The biaxial strain in the (0001) plane at which the mean nearest-neighbour distance of Zn2Hg3Te4Se (R3m) reaches 2.6387 Å, within 0.0008 Å, was sought by calculations at the PET-OMAD-S+D3(BJ) level with UPET 0.3.1. The accessible settings are restricted to -1.5, -1, -0.5 and 0 %, and no runs are possible at any other value.

The search was started at 0 %. The result was 2.6445 Å. So far the result is too high. It is known that stretching a crystal usually moves its atoms apart. Accordingly, -0.5 % is chosen as the next setting, and 2.6390 Å is obtained. The target of 2.6387 Å is thus met within the tolerance, and the search is ended after two runs.